The aim is to find which of 13 crystals of space group I4mm has a Young's modulus of 111.04 GPa, within 10.00 GPa. The Young's modulus is calculated for one candidate at a time with PET-MAD-S 1.6 in UPET.

The mean nearest-neighbour distance of each candidate is known from earlier calculations and is listed in the table below.

```
candidate      mean nearest-neighbour distance (Å)
ZrHfCu                                      2.8122
AlGaInSb3                                   2.7377
ZrHf2Nb2N5                                  2.2271
Hf2NbC2N                                    2.2501
AlGaInP3                                    2.4429
MoSiGe                                      2.6018
Zr4Hf3C2N5                                  2.2771
Cs4Ca4SbAs2P                                3.2345
Ti3W2MoSi3                                  2.6389
Cd5TeSe2S2                                  2.7079
ScZr2HfCu4Si8                               2.5325
Ta2W2Mo                                     2.7639
ScInBiN3                                    2.2750
```

Among crystals of space group I4mm, a larger mean nearest-neighbour distance has mostly come with a lower Young's modulus in earlier results. The search used this to decide which candidate to try.

The first candidate is Ti3W2MoSi3, and its Young's modulus comes out as 181.28 GPa.

Too high, so a crystal with a larger mean nearest-neighbour distance is tried: ZrHfCu, at 2.8122 Å, which gives 120.81 GPa.

The result matches the target of 111.04 GPa within the tolerance, so this crystal is the one sought.